## Setting the in-plane stress of HfPtSe4 (C2/m) through the biaxial strain in the (100) plane

For HfPtSe4 (C2/m), an in-plane stress of -2.186 GPa is wanted, within 0.200 GPa. The biaxial strain in the (100) plane that gives it is found from rev-vdW-DF2 calculations in VASP. No settings other than -2, -1, +1 and +2 % can be used for the runs.

A first run at +1 % gives 1.017 GPa. The present value is too high. The side to search is set by a known relation: more stretching needs more tensile stress. Accordingly -2 % is used. It yields -2.225 GPa. The result is close enough to -2.186 GPa, and the search is complete.